The aim was to find the pressure at which the entropy at 298 K of ZrGeO4 (I4_1/a) reached 15.39 J/(K·mol of atoms), within 0.05 J/(K·mol of atoms). This was determined by calculations with PBEsol in VASP. Only the settings 0, 5, 10 and 15 GPa were open to calculation.

The first run, at 0 GPa, gave 16.08 J/(K·mol of atoms). The value from the first run was too high, and that run had already used a setting at the limit of the range. This left settings on one side only. The run with 5 GPa gave 15.71 J/(K·mol of atoms). From the last two runs, a linear estimate placed the target at roughly 9.3 GPa. The nearest setting available was 10 GPa, which gave 15.39 J/(K·mol of atoms). The target of 15.39 J/(K·mol of atoms) was thereby met within the tolerance, and the search ended after three runs.